The aim is to identify which of 16 crystals of three elements has a formation energy of -1.229 eV/atom, within 0.100 eV/atom. The formation energy is calculated for one candidate at a time with SevenNet-l3i5 in SevenNet 0.13.0.

Values of mean nearest-neighbour distance from earlier calculations are given for all candidates in the following table.

```
candidate	structure	mean nearest-neighbour distance (Å)
Si3CO8	Fmm2	1.511
ZrSnS4	P-4m2	2.564
LiSbO2	C2/c	2.330
HfSiO4	P-3m1	1.746
CoMoSi4	P4/mmm	2.406
CoAu2Rh	C2/m	2.698
SrCd2Sb2	P-3m1	3.020
HfTi2N3	P-3m1	2.167
TaWMo	Fmm2	2.732
MgZnO2	P4/mmm	2.149
Sr2TiO4	I4/mmm	2.126
LaCo2B2	I4/mmm	2.207
LiBiO3	R32	2.050
Fe4Ge7Sn	Amm2	2.506
CrCo2Ge	Heusler	2.484
Co5Au4Sn3	P3m1	2.580
```

Among crystals of three elements, a larger mean nearest-neighbour distance has mostly been found together with a higher formation energy in earlier results, and the search is guided accordingly.

The search begins with HfSiO4, giving -2.911 eV/atom.

Being below the target, the result points to a larger mean nearest-neighbour distance. For LiSbO2 (mean nearest-neighbour distance 2.330 Å), the calculation gave -1.269 eV/atom.

This crystal reproduces -1.229 eV/atom within the tolerance and is therefore the one that was looked for.